### Number of layers needed to reach a target minimum direct gap in MoS2 (R3m)

The task is to find the number of layers at which MoS2 (R3m) has a minimum direct gap of 1.772 eV, to within 0.020 eV. The calculations use LDA in CP2K 2026.2. Keep in mind that runs exist only for 1, 2, 3 and 5 layers, so the answer must be one of these settings.

A first calculation at 5 layers yields 1.504 eV.
Run one used an extreme setting and fell short of the target. With only one direction left to try, 2 layers came next and gave 1.772 eV.
Since this lies within the tolerance, the search is finished.